### BN (P6_3/mmc): biaxial strain in the (0001) plane needed for a given minimum direct gap

At which biaxial strain in the (0001) plane does BN (P6_3/mmc) have a minimum direct gap of 4.38 eV? Tolerance 0.02 eV. Runs use r2SCAN in Quantum ESPRESSO. Relaxation was done separately, with rev-vdW-DF2. Settings are limited to -2.4, -1.2, 0, +1.2 and +2.4 %. Other values cannot be run.

Initial setting +2.4 %. Got 3.99 eV.
The first run used the setting at one end of the range. Its value was too low. Only settings on one side are left, so 0 % is next. It gives 4.19 eV.
A line through the last two points hits the target near -2.3 %. Closest option is -2.4 %. Got 4.39 eV.
Close enough to 4.38 eV. Search done after three runs.